Control of mean nearest-neighbour distance in GaInP2 (R3m) by share of P replaced by Sb

Problem: determine the share of P replaced by Sb that gives GaInP2 (R3m) a mean nearest-neighbour distance of 2.557 Å ± 0.020 Å. Method: PBE, as run in Quantum ESPRESSO. The admissible settings are 0, 25, 50, 75 and 100 %, and no values between them are computed.

At 0 %, the starting point, the result is 2.435 Å. An extreme setting was used first, and the value it produced is below the target. Because no setting lies further out, the search proceeds inward to 25 %, which gives 2.476 Å. A linear estimate gives about 74 %. The next run uses the nearest available setting, 75 %, and yields 2.627 Å. A straight line through the last two points puts the target near 52 %. We run at 50 %, the nearest available setting, and obtain 2.513 Å. The search ends without a match. Between the neighbouring settings 50 % and 75 % the result passes the target of 2.557 Å, yet both results lie outside the tolerance. 50 % comes closest, at 2.513 Å. Linear interpolation puts the target at about 60 %.